Which of 10 crystals that contain silicon has a minimum direct gap of 5.72 eV, within 0.20 eV? To answer this, the minimum direct gap is calculated for one candidate at a time with GLLB-SC in GPAW. The structures used had previously been relaxed with PBE. For every candidate, the mean atomic mass is known in advance:

```
candidate	mean atomic mass (u)
Si9Ge (I-4)	32.54
Si9Sn (I-4)	37.15
Si9Pb (I-4)	46.00
MgSiAs2 (Pna2_1)	50.56
SiSn3C4 (P-43m)	54.03
SiGeN2O (P2_1)	28.95
Si6Ge5Sn (Cm)	54.20
Si3N4 (P6_3/m)	20.04
Si5SnC6 (P31m)	27.60
Si5GeN8 (I-4)	23.22
```

Among crystals that contain silicon, a higher mean atomic mass has mostly gone with a smaller minimum direct gap in earlier results, and the choice of candidates is guided by this.

The first calculation, for Si9Pb, yields 1.42 eV.

Since the result falls short of the target, Si3N4 is chosen next for its lower mean atomic mass of 20.04 u. Its value is 7.28 eV.

A straight line through the last two results puts the target at a mean atomic mass of about 26.95 u. Of the candidates left, Si5SnC6 comes closest (27.60 u), and it gives 4.05 eV.

The last two results, taken on a straight line, point to a mean atomic mass of about 23.69 u. Of those still untried, Si5GeN8 (23.22 u) lies closest, and it gives 5.68 eV.

This crystal matches the target within the tolerance and is the one sought.